Searching among crystals of space group Pm for a chosen maximum zone-centre phonon frequency without LO shift

Using the unnamed code with PBEsol, we calculate the maximum zone-centre phonon frequency without LO shift of 9 crystals of space group Pm one at a time, until one reaches 581.6 cm⁻¹ within 30.0 cm⁻¹.

For reference, we list the mean nearest-neighbour distance of each candidate. These values come from earlier calculations.

```
candidate    mean nearest-neighbour distance (Å)
Si2GeSnO8                                   1.83
Al3Ga2InN6                                  1.92
ZrSi3Ge2N8                                  1.78
Al3Ga2InSb6                                 2.66
Ti3NbSi3Ge                                  2.58
HfSi7C8                                     1.89
Al3Ga2InP6                                  2.37
Si5GeN8                                     1.74
Al3Ga2InAs6                                 2.46
```

The choice is guided by what earlier results show for crystals of space group Pm. Within this group, a larger mean nearest-neighbour distance mostly comes with a lower maximum zone-centre phonon frequency without LO shift. The calculation for Al3Ga2InSb6 comes first and gives 319.1 cm⁻¹. We are below the target, and a crystal with a smaller mean nearest-neighbour distance comes next: Al3Ga2InP6, at 2.37 Å. Its result is 439.6 cm⁻¹. A linear estimate gives a mean nearest-neighbour distance of about 2.03 Å. Among the remaining candidates, Al3Ga2InN6 comes closest at 1.92 Å. It gives 749.4 cm⁻¹. So the search ends without a match. Taking the results so far together with the rule that guided the search, the crystal we want should have a mean nearest-neighbour distance between 1.92 Å and 2.37 Å, yet none of the candidates we have not tried falls in that range. The closest we came was Al3Ga2InP6, at 439.6 cm⁻¹.